## A screen of films with (001) faces by electron affinity

We looked among 11 films with (001) faces for one whose electron affinity came to 2.2 eV, within 0.1 eV, calculating one candidate after another with PBE in GPAW. Earlier calculations had already given the band gap of each candidate, as listed below.

| candidate | crystal structure | film | band gap (eV) |
|---|---|---|---|
| ZnSn2O5(001) | Cmcm | 10.4 Å | 0.72 |
| HfO2(001) | rutile | 4.9 Å | 2.53 |
| MgH2(001) | rutile | 9.0 Å | 3.43 |
| CsGaS2(001) | C2/c | 13.8 Å | 2.65 |
| TlI(001) | rock salt | 14.2 Å | 2.56 |
| ZrHfO4(001) | P2_1 | 15.8 Å | 2.90 |
| AlGaS3(001) | C2/m | 6.9 Å | 1.87 |
| KI(001) | – | 11 Å, K at the surface | 3.93 |
| MgTiO3(001) | C2/m | 11.8 Å | 2.45 |
| NbInO4(001) | P2/c | 5.2 Å | 2.52 |
| Si3Ge2(001) | C2/m | 5.4 Å, H-capped | 2.11 |

Earlier results for films with (001) faces showed that those with a larger band gap mostly had a smaller electron affinity, and this guided the choice.

NbInO4(001) was calculated first. Its electron affinity came to 4.4 eV.

Since the value was above the target, KI(001) was tried next, with a larger band gap of 3.93 eV. The result was 1.8 eV.

Joining the last two results with a straight line suggested a band gap near 3.71 eV. MgH2(001), at 3.43 eV, was the nearest remaining choice and gave 2.0 eV.

A straight line through the last two results put the target at a band gap of about 2.93 eV. Of the remaining candidates, ZrHfO4(001) came nearest, with 2.90 eV, and it gave 1.6 eV.

The value for ZrHfO4(001) ended up further from the target, so the band gap evidently did not settle everything. The search proceeded. Since the value was below the target, HfO2(001) was tried next, with a smaller band gap of 2.53 eV. The result was 2.2 eV.

The match was close enough to 2.2 eV, and the search among the crystals ended with this one.